The question for this entry: at which pressure does the density of CoSO4 (Cmcm) reach 4.07 g/cm³, within 0.01 g/cm³? We answer it with r2SCAN calculations in the unnamed code. Runs are possible only at 0, 1.5, 3 and 4.5 GPa.

A first calculation at 0 GPa yields 3.87 g/cm³. The value so far is too low. Since pressure raises the density, the next setting to try is 1.5 GPa, which gives 3.94 g/cm³. Drawing a straight line through the last two points puts the target near 4.3 GPa. So we go to 4.5 GPa, which gives 4.07 g/cm³. That is within the tolerance, so the search ends here.